## Identifying a crystal with a specified effective hole mass among crystals of four elements

We looked for an effective hole mass of 2.0 mₑ, within 0.1 mₑ, among 10 crystals of four elements. One candidate at a time was calculated with PBEsol in Quantum ESPRESSO. Structural relaxation was carried out earlier with a separate method, PBE.

The band gap of each candidate is known from earlier calculations and is listed below.

```
candidate            band gap (eV)
MgCd3Se2S2 (P3m1)            0.853
Ba2Li2Mg2O5 (P-3m1)          1.726
Al3In3WO12 (R3)              2.557
TaNbAl2O8 (Cm)               3.693
InTlBrCl (P4mm)              1.621
LaY5Nb2O14 (C2/m)            2.926
MgZnCdTe3 (P3m1)             0.811
BaZrAl2O6 (Imm2)             3.259
ZrHfTiO6 (P3m1)              1.835
ScInPN (P3m1)                0.717
```

Among crystals of four elements, a larger band gap mostly goes with a larger effective hole mass, according to earlier results. We use this to guide the search. ScInPN was calculated first and gave an effective hole mass of 0.3 mₑ. Since the value was below the target, we chose a crystal with a larger band gap. The choice was Ba2Li2Mg2O5, at 1.726 eV, which gave 1.1 mₑ. A linear estimate based on the last two results points to a band gap of about 2.861 eV. The next candidate was therefore LaY5Nb2O14, at 2.926 eV, which gave 2.0 mₑ. It is therefore the crystal that was looked for. The search required three runs.